### Search over pressure for the target density of states near the Fermi level of ScInPI (P4mm)

This memo records a search for the pressure at which ScInPI (P4mm) has a density of states near the Fermi level of 0.16 states/eV per atom, within 0.03 states/eV per atom, using optB88-vdW in CP2K 2026.2. The accessible settings are limited to 0, 1.5, 3 and 4.5 GPa.

Run 1 at 0 GPa: 0.08 states/eV per atom.
The first run used an end setting of the range and the result was too low. Only settings on one side remain. The next run uses 3 GPa, which gives 0.23 states/eV per atom.
By a linear estimate, the target lies at about 1.6 GPa. Running at the nearest available setting, 1.5 GPa, gives 0.10 states/eV per atom.
The results for the adjacent settings 1.5 GPa and 3 GPa enclose 0.16 states/eV per atom, yet each lies outside the tolerance. The closest result belongs to 1.5 GPa and amounts to 0.10 states/eV per atom. Joining the two results by a straight line gives an estimate of about 2.2 GPa for the target.